We look for the biaxial strain in the (001) plane that gives AlInP2 (P-4m2) a mean nearest-neighbour distance of 2.457 Å, within 0.001 Å, using PBE calculations in ABINIT. The settings that can be run are -0.8, 0, +0.8 and +1.6 %, and nothing in between.

At 0 %, the first run gives 2.443 Å. So far the result is too low, and it is known that stretching a crystal usually moves its atoms apart. The search therefore continues with +0.8 % and obtains 2.450 Å. The last two runs, joined by a straight line, point to about +1.60 %. At +1.6 %, the nearest setting available, the result is 2.457 Å. That is close enough to 2.457 Å to lie within the tolerance, so the search stops after three runs.